We ask at which biaxial strain in the (001) plane the volume per atom of ScN (rock salt) reaches 12.08 Å³, within 0.05 Å³. SevenNet-0 calculations in SevenNet answer this. Calculations are available only at 0, +1.5, +3 and +4.5 %.

The first run, at +1.5 %, gives 11.70 Å³. The value so far is too low. Since stretching a crystal usually gives it more volume, the next run uses +4.5 %. It gives 12.17 Å³.

Runs at +1.5 % and +4.5 % bracket the target. We try +3 %, between them, and obtain 11.93 Å³. No setting meets the tolerance. The target of 12.08 Å³ lies between the results for +3 % and +4.5 %, two neighbouring settings. The closer one is +4.5 %, with 12.17 Å³. A straight line between the two results reaches the target near +3.9 %.